Task: find the thickness of a film with (10-10) faces at which the minimum direct gap of CdTe (wurtzite) reaches 1.131 eV within 0.030 eV, using PBEsol calculations in VASP 6.6.1. Only the settings 4, 7.9, 11.9 and 15.9 Å are available for runs.

The first run, at 7.9 Å, gives 1.408 eV. Too high, so a probe at 15.9 Å follows and gives 1.139 eV. This lies within the tolerance. Done after two runs.